Among 12 crystals of space group P-3m1, we look for one with a density of 3.9 g/cm³, within 0.2 g/cm³. Each candidate is calculated in turn with PBE+D3(BJ) in Quantum ESPRESSO.

The candidates and their known mean atomic masses are as follows.

| candidate | mean atomic mass (u) |
|---|---|
| In2Se3 | 93.31 |
| CaSi2Ge2 | 48.30 |
| As2TeC2 | 60.29 |
| BiTe | 168.29 |
| In2Te3 | 122.49 |
| CaGe2Sn2 | 84.55 |
| Ca2HN | 23.79 |
| CaH2O2 | 14.82 |
| In2SeS | 85.17 |
| ZnH2O2 | 19.88 |
| Ca2NF | 28.29 |
| Sb3TeSe2 | 108.47 |

Previous work on crystals of space group P-3m1 shows that their mean atomic masses and densities mostly increase together, which guides the selection.

The first candidate is In2Se3, with a density of 6.1 g/cm³. This is too high, so a crystal with a lower mean atomic mass is next: Ca2NF, with 28.29 u. It gives 3.0 g/cm³. A straight line through the last two results puts the target at a mean atomic mass of about 47.17 u. Of the remaining candidates, CaSi2Ge2 comes nearest, with 48.30 u, and it gives 3.9 g/cm³. The search stops here, since this crystal meets the requirement. It took three runs.